Which of these 9 hydrogen interstitials in crystals that contain selenium has a defect formation energy of 0.76 eV, within 0.02 eV? We calculate the defect formation energy for one candidate at a time, using PET-OMat-S+D3(BJ) in UPET.

The table below lists the maximum shift of a host atom for each candidate, taken from earlier calculations.

| candidate | crystal structure | defect | max. shift of a host atom (Å) |
|---|---|---|---|
| BiSb3Te5Se | Cm | H interstitial, cell of 31 atoms | 0.3 |
| In4Se3S | P3m1 | H interstitial, cell of 33 atoms | 0.3 |
| Mo2TeSe3 | P3m1 | H interstitial, cell of 25 atoms | 0.0 |
| Ga4TeSe2S | P3m1 | H interstitial, cell of 33 atoms | 0.3 |
| Se | P3_221 | H interstitial, cell of 28 atoms | 0.2 |
| Sn2SeS3 | P3m1 | H interstitial, cell of 25 atoms | 0.1 |
| GaIn3Se3S | P3m1 | H interstitial, cell of 33 atoms | 0.6 |
| Mo4Se7S | P3m1 | H interstitial, cell of 37 atoms | 0.0 |
| InSe | P-6m2 | H interstitial, −2% biaxial strain in the (0001) plane, cell of 33 atoms | 0.5 |

For hydrogen interstitials in crystals that contain selenium, a larger maximum shift of a host atom mostly goes with a higher defect formation energy, as earlier results show. That helps us decide which candidate to try.

The first candidate is the H interstitial in InSe, which gives 0.95 eV.

Too high. So we look for a smaller maximum shift of a host atom and choose the H interstitial in BiSb3Te5Se, at 0.3 Å. Its result is 0.82 eV.

A straight line through the last two results puts the target at a maximum shift of a host atom of about 0.2 Å. Of the crystals left, the H interstitial in Se comes nearest, with 0.2 Å, and it gives 0.77 eV.

We have found our crystal, so the search is finished.